Which of 10 crystals that contain silicon has a minimum direct gap of 2.066 eV, within 0.090 eV, is determined by calculating the minimum direct gap for one candidate at a time with optB86b-vdW in VASP. The geometries used here were obtained from an earlier relaxation with PBEsol. Known values of mean atomic mass for all candidates are given in the following table.

```
candidate  structure  mean atomic mass (u)
Ge2SiN4           Cc                 32.77
SiGe              Pm                 50.36
Si2Ge3Sn       I-4m2                 65.46
ZrSiO4        I4_1/a                 30.55
Si2Ge             Cm                 42.93
SiGe        wurtzite                 50.36
HfSi2GeO8         Pm                 36.27
Cr2MoSi6        C222                 40.94
CdSiO3          C2/m                 37.70
Si5Ge3         P-43m                 44.79
```

Among crystals that contain silicon, a higher mean atomic mass has mostly gone with a smaller minimum direct gap in earlier results. The choice of candidate is guided by this. The first candidate is Si2Ge3Sn, with a calculated minimum direct gap of 0.199 eV. As the last value lies below the target, SiGe (Pm), with a lower mean atomic mass of 50.36 u, follows. It yields 0.472 eV. A lower mean atomic mass is sought because the last value is too low. The candidate CdSiO3 (37.70 u) is taken and gives 1.835 eV. A linear estimate from the last two results places the target at a mean atomic mass near 35.55 u. The closest remaining candidate is HfSi2GeO8, at 36.27 u, which yields 2.013 eV. The target of 2.066 eV is met, so this is the crystal that was looked for.